The aim is to find the biaxial strain in the (001) plane at which CaLi2GeO4 (I-42m) has a minimum direct gap of 4.304 eV, to within 0.010 eV. Calculations were carried out with PBEsol in Quantum ESPRESSO. The available settings are limited to 0, +1.5, +3 and +4.5 %.

A first calculation at 0 % gives a value of 4.388 eV. With the first run at the outermost setting and its value too high, only settings on the opposite side are left to consider. The next run, at +1.5 %, gives 4.306 eV. The result is within the tolerance, so no further runs are needed. The search required two runs in total.